The question is which share of Cd replaced by Hg brings the density of CdTe (zinc blende) to 7.2 g/cm³ within 0.1 g/cm³. I calculate this with r2SCAN in VASP 6.6.1. Only the settings 0, 25, 50, 75 and 100 % can be calculated here.

The first run, at 50 %, gives 6.7 g/cm³. The result lies below the target, but the direction is not yet clear from one run, so I try 100 %. That gives 7.7 g/cm³. The last two runs, joined by a straight line, point to about 75 %. I take 75 % as the nearest setting and obtain 7.2 g/cm³. This is within the tolerance, so I stopped after three runs.